The aim is to find, among 12 crystals of three elements, one with an effective hole mass of 1.16 mₑ, within 0.04 mₑ. Candidates are calculated one at a time with PBE in GPAW. The crystal structures had been relaxed with r2SCAN before these calculations.

The table below lists the minimum direct gap of each candidate, taken from earlier calculations.

<table>
<tr><th>candidate</th><th>structure</th><th>minimum direct gap (eV)</th></tr>
<tr><td>SnSeS</td><td>Cc</td><td>1.640</td></tr>
<tr><td>LiTlCl3</td><td>Fm-3m</td><td>1.450</td></tr>
<tr><td>TlCu2Br3</td><td>Cmcm</td><td>1.806</td></tr>
<tr><td>GaAl3As4</td><td>Cm</td><td>1.107</td></tr>
<tr><td>Cs3AuS</td><td>P6_3/mmc</td><td>1.863</td></tr>
<tr><td>Al4GaAs5</td><td>Cm</td><td>1.655</td></tr>
<tr><td>MgGeO2</td><td>R-3m</td><td>1.478</td></tr>
<tr><td>NaTlCl3</td><td>Fm-3m</td><td>1.456</td></tr>
<tr><td>Ca2SO</td><td>P4/mmm</td><td>2.335</td></tr>
<tr><td>Na3SbS4</td><td>I-43m</td><td>2.018</td></tr>
<tr><td>TiSi2C3</td><td>P3m1</td><td>0.672</td></tr>
<tr><td>NaBrO3</td><td>R3m</td><td>3.522</td></tr>
</table>

The choice is guided by earlier results for crystals of three elements: those with a larger minimum direct gap mostly have a larger effective hole mass.

LiTlCl3 is the first candidate. Its effective hole mass is 0.58 mₑ.

Cs3AuS follows, as its minimum direct gap of 1.863 eV is larger and the last result was too low. The result is 3.39 mₑ.

Drawing a straight line through the last two results points to a minimum direct gap of about 1.535 eV. MgGeO2, with 1.478 eV, is nearest among those left and gives 0.50 mₑ.

From a linear estimate through the last two results, the target lies near a minimum direct gap of 1.566 eV. The closest remaining candidate is SnSeS, at 1.640 eV, giving 0.94 mₑ.

Too low. Next comes TlCu2Br3, whose minimum direct gap is larger at 1.806 eV, and it gives 1.15 mₑ.

The search is complete, since this crystal's result is within the tolerance.